At which share of Se replaced by S does the volume per atom of AlAgSe2 (I-42d) come to 24.012 Å³, within 0.200 Å³? This was determined from PET-OMAD-S calculations in UPET. Within this study, runs can be made at 0, 25, 50, 75 and 100 % and at no other setting.

At 25 %, the initial calculation yields 23.081 Å³. This is too low. Since one run does not show which direction to take, a second run was made at 75 %, giving 21.459 Å³. The last step went the wrong way, so the next run was made on the other side, at 0 %. It gives 24.073 Å³. Since this result is within the tolerance, no further runs were needed. In total, the search took three runs. Exactly 24.012 Å³ would follow at approximately 1.5 %, as interpolated between the runs.

A full record of the runs, kept in the order of execution, is given in the table below.

```json
[
  {"share replaced (%)": 25, "volume per atom (Å³)": 23.081},
  {"share replaced (%)": 75, "volume per atom (Å³)": 21.459},
  {"share replaced (%)": 0, "volume per atom (Å³)": 24.073}
]
```